For GaInN2 (Pmn2_1), which strain along [010] under uniaxial stress brings the density to 6.46 g/cm³, within 0.01 g/cm³? We calculate it with MACE-MPA-0, using MACE. The available runs are at -2, -1, 0, +1 and +2 % only.

The first calculation is at -2 %, and it gives 6.48 g/cm³.

The value so far is too high. Since stretching a crystal usually lowers its density, the next setting to try is 0 %, and it gives 6.43 g/cm³.

From the last two runs, a straight line gives about -1.2 %. Closest available is -1 %, which gives 6.46 g/cm³.

That is within the tolerance, so the search stops here.

The table below lists every run described above, in the order they were made.

```
strain (%)	density (g/cm³)
-2	6.48
0	6.43
-1	6.46
```